# Target minimum direct gap of NbCoPb (half-Heusler): determination of the biaxial strain in the (110) plane

At which biaxial strain in the (110) plane does the minimum direct gap of NbCoPb (half-Heusler) reach 1.05 eV, within 0.04 eV? Calculations with PBEsol in VASP answer this. Settings other than 0, +1.5, +3 and +4.5 % are not available.

Starting at 0 % gives 1.29 eV.

The first run used an extreme setting and gave a value that is too high, which leaves settings on one side only. The next is +1.5 %, giving 1.04 eV. This meets the target within the tolerance, and no further runs are needed.